We want to find the biaxial strain in the (001) plane at which Ca2FeCuO4 (P4/mmm) has a maximum atomic spin moment of 3.056 μB, allowing a tolerance of 0.010 μB. The calculations use PBE+rVV10L in VASP 6.6.1. We were able to run the calculations at 0, +1.2, +2.4 and +3.6 %, and at no other settings.

A first calculation at 0 % gives a value of 2.971 μB. With the first run at the extreme setting and its value too low, there is no room to move outward. The search proceeds with +1.2 % and obtains 3.055 μB. That meets the target: at +1.2 %, the value is 3.055 μB.